Finding the pressure at which ZrHf3O8 (Cmmm) reaches a target mean nearest-neighbour distance

Target: a mean nearest-neighbour distance of 2.171 Å ± 0.002 Å for ZrHf3O8 (Cmmm). Runs with optB88-vdW in CP2K vary the pressure until the target is met. Runs are possible only at 0, 5, 10 and 15 GPa.

At 0 GPa, the first result is 2.183 Å.

With the value too high, the search turns to 10 GPa, because pressure usually brings the atoms closer together. The run gives 2.157 Å.

A straight line through the last two results puts the target at roughly 4.6 GPa. At 5 GPa, the nearest setting available, the value is 2.170 Å.

That is within the tolerance. The search ends after three runs.